Among 8 crystals of space group P6_3/m, the one with a maximum zone-centre phonon frequency without LO shift of 218 cm⁻¹ is to be found, to within 40 cm⁻¹. The candidates are calculated one at a time in Quantum ESPRESSO with PBE.

Earlier calculations have provided the volume per atom of all candidates. They are collected in the following table.

| candidate | volume per atom (Å³) |
|---|---|
| Si3N4 | 10.64 |
| LaCl3 | 27.41 |
| Ge3N4 | 12.72 |
| SiSb2O7 | 15.23 |
| LaBr3 | 32.31 |
| Sn3N4 | 17.14 |
| SiAs2O7 | 13.53 |
| LaI3 | 41.32 |

In earlier results for crystals of space group P6_3/m, crystals with a larger volume per atom mostly showed a lower maximum zone-centre phonon frequency without LO shift. Candidates are therefore picked with this trend in mind.

First, LaI3 is calculated, and a value of 119 cm⁻¹ is found.

The value is too low. The next candidate is therefore LaBr3, whose volume per atom of 32.31 Å³ is smaller, and 148 cm⁻¹ is found for it.

A smaller volume per atom should bring the value up, so LaCl3 is chosen, with 27.41 Å³. Its result is 240 cm⁻¹.

This crystal is therefore the one that was looked for, and the search is complete.